# Searching crystals of two elements for a chosen shear modulus

Which of 10 crystals of two elements has a shear modulus of 18.32 GPa, within 4.00 GPa? The shear modulus is calculated with PBE in Quantum ESPRESSO, one candidate at a time. The following table shows the mean nearest-neighbour distance of each candidate. These values come from earlier calculations.

```
candidate           mean nearest-neighbour distance (Å)
MgRh (CsCl type)                                   2.70
CrTe (rock salt)                                   2.87
WO3 (ReO3 type)                                    1.91
InN (zinc blende)                                  2.19
ZnTe (rock salt)                                   2.88
CrSi2 (P6_422)                                     2.47
MgTe (NiAs type)                                   2.99
MnPd (P4/mmm)                                      2.72
Ni3Pt (Cu3Au type)                                 2.58
Na3Bi (Fm-3m)                                      3.33
```

Among crystals of two elements, a larger mean nearest-neighbour distance usually goes with a lower shear modulus. The search uses this as a guide.

First up is MnPd, with a result of 51.46 GPa. This is above the target. A candidate with a larger mean nearest-neighbour distance should help, and MgTe has one, at 2.99 Å. Its result is 20.82 GPa. That result is close enough to the target of 18.32 GPa. The search ends with this crystal.